**A worked search: formation energy across crystals that contain aluminium**

In this example we search 10 crystals that contain aluminium for one with a formation energy of -0.409 eV/atom, within 0.050 eV/atom. Each candidate's formation energy is calculated in turn with MACE-MPA-0 in MACE. Here is the volume per atom of each candidate, as found in earlier calculations.

```json
[
  {"candidate": "GaAlN2", "structure": "P3m1", "volume per atom (Å³)": 11.20},
  {"candidate": "YSc4AlN6", "structure": "Cm", "volume per atom (Å³)": 11.67},
  {"candidate": "YbLaAl2O6", "structure": "P-3m1", "volume per atom (Å³)": 12.88},
  {"candidate": "Ti2AlRu", "structure": "P4/mmm", "volume per atom (Å³)": 15.09},
  {"candidate": "Al3Rh2Ir", "structure": "P-3m1", "volume per atom (Å³)": 13.57},
  {"candidate": "TiAlRh2", "structure": "P4/mmm", "volume per atom (Å³)": 14.20},
  {"candidate": "Al2In2AsP3", "structure": "Amm2", "volume per atom (Å³)": 24.09},
  {"candidate": "Al4GaP5", "structure": "Cm", "volume per atom (Å³)": 20.74},
  {"candidate": "AlNiCuPt", "structure": "P4mm", "volume per atom (Å³)": 13.06},
  {"candidate": "Al4CoNi", "structure": "P4/nmm", "volume per atom (Å³)": 15.05}
]
```

A helpful pattern from earlier results on crystals that contain aluminium is that a larger volume per atom usually comes with a higher formation energy. We follow it when choosing.

Our first calculation is for Al4GaP5, and it gives -0.591 eV/atom. The result is below the target, so the next candidate should have a larger volume per atom. We choose Al2In2AsP3, with 24.09 Å³, and get -0.401 eV/atom. This is within the tolerance, so this crystal is the one we were looking for.